Strain along [100] under uniaxial stress as a control on the minimum direct gap of HfWO5 (Pm)

This section traces a search for the strain along [100] under uniaxial stress at which the minimum direct gap of HfWO5 (Pm) equals 0.89 eV, within 0.02 eV, based on PBE calculations performed in GPAW 26.7.0. It should be kept in mind that the calculations were restricted to 0, +0.75, +1.5 and +2.25 %.

A first calculation at +1.5 % gives a value of 1.02 eV. As the result is too high and the direction of change is not yet known, a second calculation at +0.75 % follows, giving 0.88 eV.

The value falls within the tolerance, and the search stops here, having used two runs. An interpolation between the runs places the exact value of 0.89 eV near +0.804 %.